Goal: find the share of O replaced by Se at which the lattice parameter c of LuVO4 (I4_1/a) reaches 11.1143 Å, within 0.0100 Å. We run PBEsol calculations in the unnamed plane-wave code. The only settings we can calculate are 0, 3.12, 6.25 and 12.5 %.

The run at 0 % gives 10.9397 Å. The value from the first run, at an end of the range, is too low. The search therefore continues on the remaining side with 3.12 %, and the result is 11.0769 Å. The last step goes the right way but not far enough. We move on to 6.25 % and get 11.1445 Å. Between the neighbouring settings 3.12 % and 6.25 %, the result passes 11.1143 Å, but neither run lands within the tolerance. The closest setting is 6.25 % with 11.1445 Å. A linear estimate places the target at roughly 4.9 %.

Below, every run from this note appears in the order of execution.

| share replaced (%) | c (Å) |
|---|---|
| 0 | 10.9397 |
| 3.12 | 11.0769 |
| 6.25 | 11.1445 |